### Finding a crystal with a chosen band gap among crystals that contain potassium

In this exercise we search among 12 crystals that contain potassium for one whose band gap is 3.6 eV within 0.2 eV. Each candidate is calculated in turn with PBE+D3(BJ) in CP2K 2026.2. Before these calculations, the structures were relaxed with PBEsol, a different method.

For each candidate we already know the mean atomic mass, as shown in the following table.

```
candidate         mean atomic mass (u)
K2MgCl4 (I4/mmm)                 34.90
K2TlAgF6 (Fm-3m)                 50.44
K3ZnH5 (I4/mcm)                  20.86
K2Ge2I3Br3 (Cm)                  84.39
K2GaAgF6 (Fm-3m)                 36.98
KI (rock salt)                   83.00
K3NaTe2O6 (P-3)                  40.96
KLiSb2F12 (R-3m)                 32.35
KAgTe (P4/nmm)                   91.52
K3NaS2O8 (P-3m1)                 23.74
K3NaTeSO8 (P3m1)                 30.57
K2Ag2SiGeO6 (C2)                 40.89
```

Earlier results for crystals that contain potassium show that mean atomic mass and band gap mostly move in opposite directions, so that a higher mean atomic mass tends to go with a smaller value of band gap. We use this to guide the choice among the candidates. The first candidate is KAgTe, and its band gap comes out as 0.7 eV. Since the result is too low, we choose K3NaTe2O6, whose mean atomic mass of 40.96 u is lower. The calculation gives 3.5 eV. We have therefore found the crystal we were looking for, after two runs in total.